The aim was to identify, among 12 crystals of space group C2/m, a crystal whose maximum zone-centre phonon frequency without LO shift is 208 cm⁻¹ to within 20 cm⁻¹, with each candidate calculated in turn by PET-OMat-S in UPET. The volume per atom of each candidate is known from earlier calculations and is listed in the following table.

```json
[
  {"candidate": "Li2VGaO4", "volume per atom (Å³)": 9.4},
  {"candidate": "Re2W5", "volume per atom (Å³)": 15.9},
  {"candidate": "Pb2SeS", "volume per atom (Å³)": 28.5},
  {"candidate": "MnFeB8", "volume per atom (Å³)": 7.3},
  {"candidate": "Hf2TiMoC4", "volume per atom (Å³)": 11.3},
  {"candidate": "HfTi3C4", "volume per atom (Å³)": 10.8},
  {"candidate": "Zr4CoIr7", "volume per atom (Å³)": 16.6},
  {"candidate": "Co2PtIr", "volume per atom (Å³)": 13.3},
  {"candidate": "HfTaNb2N4", "volume per atom (Å³)": 11.2},
  {"candidate": "SrScGa8", "volume per atom (Å³)": 20.4},
  {"candidate": "ScAlSb2O6", "volume per atom (Å³)": 12.9},
  {"candidate": "Co4NiSi10", "volume per atom (Å³)": 12.8}
]
```

In earlier results for crystals of space group C2/m, crystals with a larger volume per atom mostly had a lower maximum zone-centre phonon frequency without LO shift, which guides the selection here.

For the first candidate, Co4NiSi10, the calculation gives 382 cm⁻¹. Being too high, this led us to a candidate with a larger volume per atom, namely Zr4CoIr7 (16.6 Å³), for which the calculation gives 270 cm⁻¹. On a linear estimate from the two most recent results, the target corresponds to a volume per atom near 18.7 Å³. The closest remaining candidate is SrScGa8, at 20.4 Å³. Its result is 237 cm⁻¹. With the result above the target, we turned to Pb2SeS, whose volume per atom of 28.5 Å³ is larger, and found 193 cm⁻¹. This matches the target of 208 cm⁻¹ within the tolerance, so this crystal is the one in question.